Using UPET with PET-MAD-S 1.6, we search for the biaxial strain in the (100) plane at which the volume per atom of Zr3HfC2N2 (Cm) comes to 12.232 Å³ within 0.030 Å³. We can run calculations at -1.5, -0.75, 0, +0.75 and +1.5 %, and at no other settings.

We start at −0.75 %, which gives 12.344 Å³. It is well established that stretching a crystal usually gives it more volume. With the current value too high, the sensible next choice is −1.5 %, and it yields 12.214 Å³. This meets the tolerance, and the search ends here, having taken two runs in total.